At what pressure does YScAlN3 (I4mm) arrive at a lattice parameter c of 13.339 Å, give or take 0.010 Å? The search below answers this with PBE calculations in Quantum ESPRESSO. Runs are available at 0, 3, 6, 9 and 12 GPa and at no other settings.

A first calculation at 12 GPa yields 13.216 Å. It is known that pressure usually shortens the lattice parameters. Since the value found so far is too low, the search shifts accordingly to 6 GPa, where the result is 13.341 Å. That is within the tolerance, so the search ends there, after two runs. Interpolation suggests that precisely 13.339 Å corresponds to a setting of about 6.10 GPa.